A crystal with a set volume per atom among crystals of space group Cm

Looking among 11 crystals of space group Cm for a volume per atom of 12.75 Å³ within 0.80 Å³. Volume per atom is calculated for one candidate at a time, with r2SCAN in GPAW. The candidates, with mean atomic mass as already known:

```json
[
  {"candidate": "Sn2Sb2Te3S2", "mean atomic mass (u)": 103.10},
  {"candidate": "YAlO3", "mean atomic mass (u)": 32.78},
  {"candidate": "TaNb2N3", "mean atomic mass (u)": 68.13},
  {"candidate": "Cu4GeSnTe6", "mean atomic mass (u)": 100.93},
  {"candidate": "Al5Ga3As8", "mean atomic mass (u)": 58.97},
  {"candidate": "HgPb3Se2S2", "mean atomic mass (u)": 130.53},
  {"candidate": "Ga3InSbAs3", "mean atomic mass (u)": 83.81},
  {"candidate": "WSiGe", "mean atomic mass (u)": 94.85},
  {"candidate": "CoNi4Pt2RuSi8", "mean atomic mass (u)": 63.10},
  {"candidate": "TaNbWMoAs8", "mean atomic mass (u)": 96.09},
  {"candidate": "Al3In2SbAs4", "mean atomic mass (u)": 73.20}
]
```

Among crystals of space group Cm, a higher mean atomic mass has mostly gone with a larger volume per atom in earlier results. The choice follows this. Run 1 is Cu4GeSnTe6, with volume per atom at 27.68 Å³. The result is too high, so Al5Ga3As8 follows, its mean atomic mass lower at 58.97 u. Result 22.93 Å³. This is too high, so a crystal with a lower mean atomic mass is taken next: YAlO3, whose mean atomic mass is 32.78 u. It gives 12.36 Å³. It is within tolerance, so this is the crystal sought.